# MgSiO3 (C2/m): ionisation energy against thickness of a film with (001) faces

Which thickness of a film with (001) faces brings the ionisation energy of MgSiO3 (C2/m) to 6.08 eV? We accept results within 0.02 eV. Each run is done with the unnamed code at the PBE level. The list of possible settings is fixed: 5.6, 11.1, 16.7 and 22.2 Å. Runs at other settings are not possible.

The search begins at 16.7 Å, with a result of 6.03 eV.

This is too low. One run does not show which way to go, so we try 11.1 Å next. It gives 6.07 eV. That is close enough to 6.08 eV. We stop after two runs.